At which pressure does the lattice parameter a of SrAl2SnO6 (I-42m) reach 5.213 Å, within 0.004 Å? This is determined by calculations with PET-MAD-S 1.6 in UPET 0.3.1. No settings other than 0, 2, 4 and 6 GPa were considered in the calculations.

The value obtained in the first run, at 2 GPa, is 5.260 Å. The next run used 4 GPa, which gave 5.235 Å. This setting was chosen on the side indicated by physics, since pressure usually shortens the lattice parameters and the preceding value was too high. A straight line through the last two runs reaches the target at about 5.8 GPa. The nearest available setting is 6 GPa, which gives 5.211 Å. The target 5.213 Å is thereby reached within the tolerance, and no further runs were made.